This record covers a search among 11 crystals of space group P1 for a band gap of 5.8 eV within 0.2 eV. The band gap of each candidate was calculated individually, using PBE0@PBE in GPAW. Before these calculations, all structures were relaxed with PBEsol.

Known values of the mean atomic mass for the candidates are tabulated below.

```
candidate     mean atomic mass (u)
AlGaIn2Se6                      80
AlGaIn2Te6                     109
HfSiGeO6                        42
HfSiSnO6                        47
Ag2H6SeSO10                     25
MgZnCd2Te3Se                    97
BPO4                            18
SiSnSe2S2                       61
SiSeS                           46
SiSn3Se4S4                      69
Cs4H4SeS3O16                    35
```

The choice was guided by earlier results for crystals of space group P1, among which a higher mean atomic mass mostly went with a smaller band gap.

Run one was done for Cs4H4SeS3O16 and gave 7.0 eV.

The value was above the target. HfSiSnO6 followed, with a higher mean atomic mass of 47 u, and yielded 5.8 eV.

This crystal fulfilled the target, 5.8 eV, and the search ended after two runs.